At which biaxial strain in its plane does the mean nearest-neighbour distance of WTe2 (single layer) come to 2.7176 Å, within 0.0005 Å? The search answers this with PBEsol calculations in Quantum ESPRESSO. Calculations are available only at -1, -0.5, 0, +0.5 and +1 %.

The first run is at 0 %. It gives 2.7150 Å. A result that is too low calls for a change of setting. The change is chosen because stretching a crystal usually moves its atoms apart. +1 % is taken next. It yields 2.7203 Å.

A straight line through the last two runs reaches the target at about +0.49 %. The nearest available setting is +0.5 %. It gives 2.7177 Å. The target of 2.7176 Å is reached within the tolerance. The search ends after three runs.